The search described below seeks the pressure at which GaBP2 (P3m1) has a density of 3.96 g/cm³, within 0.01 g/cm³, with every run done with r2SCAN+rVV10 in VASP. Runs are available at 0, 1.5, 3 and 6 GPa and at no other settings, which means the setting in question can only be one of these.

The initial run is made at 0 GPa and gives 3.78 g/cm³. It is known that pressure raises the density. With the current value too low, this pointed the search toward 3 GPa, and the run there gave 3.87 g/cm³.

From a straight line through the last two runs, the target should be reached at about 6.0 GPa. The next run is therefore made at 6 GPa, the nearest setting available, and gives 3.96 g/cm³. This lies within the tolerance, so the search ends here after three runs.

Taken together, the runs described above are summarized below in the order of their execution.

| pressure (GPa) | density (g/cm³) |
|---|---|
| 0 | 3.78 |
| 3 | 3.87 |
| 6 | 3.96 |